Finding the pressure that gives Sr2ZrSnO6 (Amm2) a chosen lattice parameter a

Question: at which pressure does the lattice parameter a of Sr2ZrSnO6 (Amm2) reach 8.2391 Å, within 0.0060 Å? Calculations with PBE in VASP 6.6.1 answer it. Only the settings 0, 2, 4 and 8 GPa are available for runs.

First run: 8 GPa, giving 8.1134 Å.
So far the value is too low, and pressure usually shortens the lattice parameters. Hence the next run uses 4 GPa. Result: 8.1742 Å.
A straight line through the last two runs reaches the target at about −0.3 GPa. The nearest available setting is 0 GPa, which gives 8.2428 Å.
The result is close enough to 8.2391 Å, and the search is complete after three runs.